## Matching a desired transverse speed of sound within a set of crystals of space group Cm

We look for a crystal among 12 crystals of space group Cm whose transverse speed of sound is 1.927 km/s, to within 0.080 km/s. Each candidate is calculated in turn with PET-MAD-S 1.6, using UPET. Earlier calculations provide the mean nearest-neighbour distance for every candidate, as summarised below.

```
candidate     mean nearest-neighbour distance (Å)
Ge4Te3Se                                   2.7130
Mg2Cd3Te3Se2                               2.6836
NbW2SiGe5                                  2.6753
Ga2In4As3N3                                2.2221
ZrHf3Si4C8                                 1.9567
Ga5AsPN3                                   2.0495
Cd2PbTe2Se                                 2.7761
VWN                                        2.0042
Mg6Te5Se                                   2.7098
Ga6As3P2N                                  2.2513
TiRuCN                                     2.0203
AlGa3Bi3P                                  2.5644
```

Since earlier results for crystals of space group Cm show that a larger mean nearest-neighbour distance mostly goes with a lower transverse speed of sound, the mean nearest-neighbour distance serves as a guide in this search. The first candidate is AlGa3Bi3P, and its transverse speed of sound comes out as 2.079 km/s. The result lies above the target. We therefore move to a larger mean nearest-neighbour distance and calculate NbW2SiGe5 (2.6753 Å), which yields 3.662 km/s. This does not follow the rule of thumb: NbW2SiGe5 takes the result away from the target. Other factors besides the mean nearest-neighbour distance play a part, and the search goes on. To bring the value down, we go to a larger mean nearest-neighbour distance. The candidate Cd2PbTe2Se, at 2.7761 Å, gives 1.368 km/s. From a linear estimate through the last two results, the target lies near a mean nearest-neighbour distance of 2.7515 Å. The closest remaining candidate is Ge4Te3Se, at 2.7130 Å, which gives 1.976 km/s. The search is complete after four runs, with this crystal as the result.